## A target mean nearest-neighbour distance among crystals with the cubic perovskite structure

The aim was to find, among 14 crystals with the cubic perovskite structure, one whose mean nearest-neighbour distance is 2.0762 Å to within 0.0500 Å, calculating candidates one after another with rSCAN in VASP 6.6.1. The table gives the known mean atomic mass of every candidate.

| candidate | mean atomic mass (u) |
|---|---|
| KTaO3 | 53.6 |
| SrZrO3 | 45.4 |
| SrCoO3 | 38.9 |
| BaSnO3 | 60.8 |
| RbCdBr3 | 87.5 |
| SrSnO3 | 50.9 |
| YAlO3 | 32.8 |
| TlPbI3 | 158.5 |
| CsSnI3 | 126.5 |
| BaTiO3 | 46.6 |
| CaSnO3 | 41.4 |
| SrNbO3 | 45.7 |
| NbPbO3 | 69.6 |
| GeSnO3 | 47.9 |

In earlier results for crystals with the cubic perovskite structure, the mean nearest-neighbour distance was mostly larger where the mean atomic mass was higher. The search uses this as a guide.

For SrZrO3, the first candidate, the mean nearest-neighbour distance is 2.2439 Å. The result exceeds the target, so the next choice was YAlO3, with its lower mean atomic mass of 32.8 u. It gives 1.9893 Å. The last two results, taken on a straight line, call for a mean atomic mass near 37.1 u, and the best match remaining, SrCoO3 with 38.9 u, gives 2.0531 Å. The target, 2.0762 Å, is thus matched within the tolerance, and the search ends with this crystal after three runs.